Among 13 crystals of space group P3m1, we look for one whose maximum zone-centre phonon frequency without LO shift is 504.08 cm⁻¹, allowing 20.00 cm⁻¹. Each candidate's maximum zone-centre phonon frequency without LO shift is calculated in turn using vdW-DF-cx in SIESTA 5.4.2.

The table below gives the mean atomic mass of each candidate, which is already known.

| candidate | mean atomic mass (u) |
|---|---|
| ScInCS | 51 |
| LaYO3 | 55 |
| CrWSe2S2 | 76 |
| Ga3InTe2Se2 | 92 |
| Cd2HgSeS2 | 95 |
| ScInGeS | 66 |
| Zn2NCl | 45 |
| MgZn2O3 | 34 |
| InCuSe2 | 84 |
| ScInSiS | 55 |
| CdSn2Se2S | 90 |
| Sr2PH | 52 |
| MgCdSeS | 62 |

For crystals of space group P3m1, earlier results indicate that the mean atomic mass and the maximum zone-centre phonon frequency without LO shift mostly move in opposite directions, with a higher mean atomic mass going with a lower maximum zone-centre phonon frequency without LO shift. We let this guide the search.

1. We start with ScInGeS and obtain a maximum zone-centre phonon frequency without LO shift of 276.93 cm⁻¹.
2. The result is too low, so we pick Zn2NCl, which has a lower mean atomic mass of 45 u. Its calculation gives 591.96 cm⁻¹.
3. On a straight line through the last two points, the target corresponds to a mean atomic mass of about 51 u. We therefore take ScInCS, whose mean atomic mass of 51 u is the closest left, and obtain 615.64 cm⁻¹.
4. This goes against the rule of thumb, since ScInCS lands further from the target. Other things than the mean atomic mass matter too, and the search carries on. Since the result is above the target, we turn to a crystal with a higher mean atomic mass, namely MgCdSeS (62 u). It gives 321.75 cm⁻¹.
5. As this falls short, the next choice is LaYO3, whose mean atomic mass of 55 u is lower, and its result is 495.63 cm⁻¹.

We have therefore found the crystal in question and can stop here.